### Finding the pressure that gives ScB2 (P6/mmm) a chosen lattice parameter a

For ScB2 (P6/mmm), which pressure gives a lattice parameter a of 3.1132 Å, within 0.0030 Å? We answer this with calculations in Quantum ESPRESSO, using PBEsol. Runs are possible at 0, 3, 6 and 12 GPa and at no other settings.

A first calculation at 6 GPa yields 3.0997 Å. As things stand the result is too low. We know that pressure usually shortens the lattice parameters, and this points towards 0 GPa. That setting gives 3.1264 Å.

A straight line through the last two runs reaches the target at about 3.0 GPa. The nearest available setting is 3 GPa, which gives 3.1127 Å. The value lies inside the tolerance, so the search finishes with three runs.